## Finding the isotropic strain at which HfN (rock salt) reaches a wanted energy above the undeformed crystal

This search targets an energy above the undeformed crystal of 36 meV/atom (within 4 meV/atom) for HfN (rock salt), varying the isotropic strain. All runs use r2SCAN in the unnamed plane-wave code. Runs can be performed at +0.5, +1, +1.5, +2, +2.5 and +3 %, but not at any intermediate setting.

Starting at +1 %, we obtain 9 meV/atom. So far the value is too low. We know that the energy rises as the crystal is deformed further, so the search continues with +1.5 % and obtains 20 meV/atom. We moved in the right direction but fell short, and try +2.5 % next. It gives 53 meV/atom. We narrow the range between +1.5 % and +2.5 % with a run at +2 %, which gives 34 meV/atom. This lies within the tolerance, which completes the search.